The question here is which of 8 crystals of four elements has a formation energy of -0.755 eV/atom, within 0.100 eV/atom. We calculate the formation energy for one candidate at a time, using PBEsol in Quantum ESPRESSO. We start from results that are already available. Earlier calculations give the following values of volume per atom for the candidates.

```
candidate    structure  volume per atom (Å³)
Al2GaSb2P         Imm2                25.801
HfSi2SnO8        I-4m2                10.735
Ti2VWO8           Pmmm                10.407
MgHgTeSe          Pmm2                30.465
Al2GaIn3Sb6       P31m                31.657
AlIrWMo           Pmmm                14.640
LaNi2SiGe         I4mm                16.368
Sc2AsPO8         I-4m2                11.067
```

Earlier results for crystals of four elements show that those with a larger volume per atom mostly also have a higher formation energy. We used this to guide the choice of candidates.

For Al2GaIn3Sb6, the first candidate, the calculated formation energy is -0.068 eV/atom.

The result is above the target. We therefore pick Al2GaSb2P, whose volume per atom is smaller at 25.801 Å³, and obtain -0.205 eV/atom.

Since the value is too high, the next choice is LaNi2SiGe, with a smaller volume per atom of 16.368 Å³. Its result is -0.766 eV/atom.

That matches the target of -0.755 eV/atom, and the search stops after three runs.